At what share of Hf replaced by Zr does Hf3Ti3Al2Ni (Amm2) get a volume per atom of 17.673 Å³, within 0.010 Å³? Calculations with PBEsol in GPAW 26.7.0 answer that. Settings other than 0, 33.3, 66.7 and 100 % could not be run, so only those values are covered.

The first run, at 33.3 %, gives 17.583 Å³. To see which way to go from a value that is too low, a second run at 0 % is needed. It gives 17.507 Å³.

Drawing a straight line through the last two points puts the target near 73 %. At 66.7 %, the closest setting available, the result is 17.667 Å³. That is within tolerance of the target, so the search stops here.